Target: a minimum direct gap of 2.145 eV for Si (diamond), within 0.040 eV, set by thickness of a hydrogen-capped film with (311) faces. Runs use HSE06 in the unnamed plane-wave code. Settings other than 6.6, 9.8, 13.1 and 16.4 Å are not available.

Starting at 6.6 Å gives 2.614 eV. Since the first run, at an extreme setting, came out too high, only the settings on one side remain. Setting 13.1 Å follows and gives 1.891 eV.

The target lies between the results at 6.6 Å and 13.1 Å, so the next run is at 9.8 Å, between them. It gives 2.127 eV. The target 2.145 eV is met within the tolerance, which ends the search after three runs.